This search seeks the biaxial strain in the (0001) plane for which TiCrC2 (R-3m) has a strain normal to the plane of 0.5 %, with a tolerance of 0.1 %. Each run is a PBEsol calculation performed in VASP. Within this study, a crystal can be evaluated at -1.6, -0.8, +0.8 and +1.6 % only.

Starting at −1.6 %, one obtains 1.0 %. The result up to this point is too high. Given that a crystal that is stretched in a plane usually gets thinner across it, the setting +0.8 % is examined next. It gives −0.5 %. The last two results, joined by a straight line, point to about −0.80 %. Calculation at the nearest available setting, −0.8 %, returns 0.5 %. With this result inside the tolerance, the search is complete after three runs.